At which biaxial strain in the (001) plane does the volume per atom of Ru3WO8 (P2/m) reach 10.701 Å³, within 0.006 Å³? We answer this with calculations using PBEsol in SIESTA 5.4.2. Settings in between cannot be run. The allowed settings are 0, +1.5, +3 and +4.5 %.

We begin with 0 %. This gives 10.603 Å³. So far the result is too low. Since stretching a crystal usually gives it more volume, we move to +3 %. The result is 10.701 Å³. The tolerance is met. The search took two runs in total.